Calculations with rev-vdW-DF2 in VASP 6.6.1 serve to find the biaxial strain in the (0001) plane that brings the mean nearest-neighbour distance of MoTeSe (P6_3mc) to 2.6136 Å, to within 0.0005 Å. Calculations are available only at 0, +0.5, +1 and +1.5 %, so the answer must be chosen from these settings.

At 0 %, the starting point, the result is 2.6103 Å. The value so far is too low. Since stretching a crystal usually moves its atoms apart, the next run uses +1 %, which gives 2.6173 Å.

A linear estimate from the last two results puts the target at about +0.47 %, so the run is made at +0.5 %, the closest setting available, and gives 2.6137 Å. This agrees with the target of 2.6136 Å within the tolerance, so the search ends after three runs.